This search looked for the biaxial strain in the (001) plane at which KFeSeS (Cc) had a mean nearest-neighbour distance of 2.5105 Å, within 0.0004 Å. All runs used PBE in VASP. Runs could be carried out only at 0, +1.2, +2.4 and +3.6 %.

We started at +1.2 %, which gave 2.5074 Å. The value was below the target. Since a single run gave no direction, we tried +3.6 % next, which gave 2.5020 Å. The last two runs, joined by a straight line, pointed to about -0.2 %. The next run was therefore made at 0 %, the nearest available setting, and gave 2.5103 Å. This met the requirement, and no further runs were made.